The mean nearest-neighbour distance of TiFe2BiO6 (R3) depends on the pressure. We look for the pressure that gives 1.999 Å, within 0.001 Å. For this we run PET-OMat-S calculations in UPET. The runs are limited to 0, 1.5, 3 and 6 GPa.

We start at 0 GPa. The result is 2.003 Å. Our value is too high. It is known that pressure usually brings the atoms closer together. This points to 3 GPa as the next setting. With 3 GPa, the value is 1.996 Å. Draw a straight line through the last two results. It meets the target near 1.7 GPa. The closest setting we can use is 1.5 GPa, which gives 1.999 Å. The result agrees with 1.999 Å within the tolerance. The search ends after three runs.